Task: which of 10 crystals that contain aluminium has a volume per atom of 15.947 Å³, within 0.100 Å³? We calculate the volume per atom with PET-OMat-S in UPET, one candidate at a time. Each candidate has a known mean atomic mass. You find it in the following table.

| candidate | structure | mean atomic mass (u) |
|---|---|---|
| AlIr | NiAs type | 109.6 |
| Mn2AlGa | Pmmm | 51.6 |
| Ta2AlCu | Pmmm | 113.1 |
| AlGa2Ag3S6 | P31m | 56.9 |
| Al2Ru | Fddd | 51.7 |
| Sc2Al2GaN5 | Imm2 | 28.4 |
| Al3Co2Ir | P4/mmm | 65.2 |
| Al3CoAgPt | P4mm | 73.8 |
| Al7GaN8 | P4/mmm | 23.2 |
| AlCu4Ag3 | Pmm2 | 75.6 |

This rule holds for crystals that contain aluminium in earlier results: if the mean atomic mass is higher, the volume per atom is mostly larger too. It guides the search.

1. First we calculate Sc2Al2GaN5. Its volume per atom is 12.384 Å³.
2. This falls short. We try Al3Co2Ir, with a higher mean atomic mass of 65.2 u. It gives 12.348 Å³.
3. With Al3Co2Ir, we are further from the target than before. The rule of thumb is not exact, and the mean atomic mass is not the whole story. We continue. A result below the target was obtained, so AlIr was selected, having a higher mean atomic mass of 109.6 u. The calculation gave 15.988 Å³.

This is the crystal we were looking for.